Goal: find the pressure at which the mean nearest-neighbour distance of Al3Cu3Ag2 (C2/m) reaches 2.516 Å, within 0.002 Å. Calculations with r2SCAN in VASP are used to answer this. Only 0, 2, 4 and 6 GPa are available as settings for the runs.

At 0 GPa, the first calculation returns 2.550 Å. With the value too high and the fact that pressure usually brings the atoms closer together, 2 GPa is the next setting to run. It yields 2.537 Å. Fitting a straight line to the last pair of runs points to about 5.2 GPa. At 6 GPa, the nearest setting on offer, the result is 2.515 Å. This meets the tolerance. Search finished.